At which thickness of a film with (100) faces the density of states near the Fermi level of LaNiSi (I4_1md) comes to 0.71 states/eV per atom, within 0.01 states/eV per atom, is settled here by calculations with r2SCAN in the unnamed code. Only the settings 4.2, 6.3, 8.4 and 10.5 Å were available for the runs.

First, 4.2 Å is tried, giving 0.87 states/eV per atom.
A value that is too high at an end of the range leaves just one direction to go. So the search moves to 6.3 Å. This run gives 0.76 states/eV per atom.
Still short of the target after a step in the right direction, the search goes on to 8.4 Å. The result is 0.74 states/eV per atom.
The last step went the right way but not far enough, so the next run is at 10.5 Å, further on. It gives 0.71 states/eV per atom.
Since this result is close enough to the target of 0.71 states/eV per atom, the search ends.